# Matching a target minimum direct gap within a set of crystals of space group P2_1/m

Which of 11 crystals of space group P2_1/m has a minimum direct gap of 0.45 eV, within 0.10 eV? The minimum direct gap is calculated with rev-vdW-DF2 in VASP for one candidate at a time.

Volume per atom from earlier calculations, by candidate:

```json
[
  {"candidate": "MoSnO5", "volume per atom (Å³)": 12.653},
  {"candidate": "W2SeS3", "volume per atom (Å³)": 18.692},
  {"candidate": "Ge3SO6", "volume per atom (Å³)": 14.008},
  {"candidate": "Sn3SO6", "volume per atom (Å³)": 15.504},
  {"candidate": "P4S5", "volume per atom (Å³)": 22.488},
  {"candidate": "GeSnTe2", "volume per atom (Å³)": 30.111},
  {"candidate": "Pb3SO6", "volume per atom (Å³)": 16.531},
  {"candidate": "Sn2PbO3", "volume per atom (Å³)": 18.831},
  {"candidate": "MoO3", "volume per atom (Å³)": 12.752},
  {"candidate": "Ge4TeSe3", "volume per atom (Å³)": 24.666},
  {"candidate": "CdSnO2", "volume per atom (Å³)": 17.351}
]
```

For crystals of space group P2_1/m, earlier results indicate that minimum direct gaps mostly fall as volumes per atom rise. Candidates are chosen accordingly.

The search begins with Ge3SO6, which gives 3.30 eV.

Too high. Next is Ge4TeSe3, with the larger volume per atom of 24.666 Å³, giving 0.46 eV.

With a target of 0.45 eV, this crystal meets the criterion, and no further crystals are needed.